Exercise: search 9 crystals of space group Immm for a lattice parameter a of 3.27 Å. The tolerance is 0.03 Å. We calculate one candidate at a time with PBE+D3(BJ) in GPAW. We already have the mean atomic mass for each crystal. It is shown in the table.

<table>
<tr><th>candidate</th><th>mean atomic mass (u)</th></tr>
<tr><td>NaLi2F3</td><td>15.6</td></tr>
<tr><td>CoP4</td><td>36.6</td></tr>
<tr><td>IrP4</td><td>63.2</td></tr>
<tr><td>RhP4</td><td>45.4</td></tr>
<tr><td>CuSbSe2</td><td>85.8</td></tr>
<tr><td>YF3</td><td>36.5</td></tr>
<tr><td>Na2LiF3</td><td>18.3</td></tr>
<tr><td>Ag5I2F3</td><td>85.0</td></tr>
<tr><td>PdAsSe</td><td>86.8</td></tr>
</table>

For crystals of space group Immm, earlier results link the mean atomic mass to the lattice parameter a. A higher mean atomic mass mostly comes with a larger lattice parameter a. The search follows this trend. We start with CuSbSe2. The calculation gives 3.75 Å. We are above the target. We therefore move to a lower mean atomic mass. The candidate RhP4 has 45.4 u and gives 3.12 Å. The linear estimate gives a mean atomic mass of 55.0 u. The best match left is IrP4, at 63.2 u. The calculation gives 3.28 Å. This lies within the tolerance. The search therefore stops at this crystal.